For CoF2 (rutile), the biaxial strain in the (001) plane is varied until the calculated volume per atom equals 11.223 Å³ within 0.020 Å³. All runs use PBEsol in the unnamed code. Calculations are available only at the settings -1.6, -0.8, 0, +0.8 and +1.6 %.

The first run, at 0 %, gives 11.324 Å³. At this stage the value was too high. It is known that stretching a crystal usually gives it more volume. The search therefore turned to -0.8 %, and the result was 11.227 Å³. That result is within the tolerance, and the search is complete after two runs.